# The transverse strain of ZnBeS2 (P3m1) as a function of strain along [0001] under uniaxial stress

Using rSCAN in GPAW, we search for the strain along [0001] under uniaxial stress that gives ZnBeS2 (P3m1) a transverse strain of 0.46 %, within a tolerance of 0.04 %. Only the settings -2, -1, +1 and +2 % can actually be computed here.

The first run, at -1 %, gives 0.22 %.

So far the result is too low. We know that a crystal that is stretched in one direction usually shrinks across it. That points us to -2 %, and this run gives 0.46 %. This lands close enough to 0.46 %, and we stop.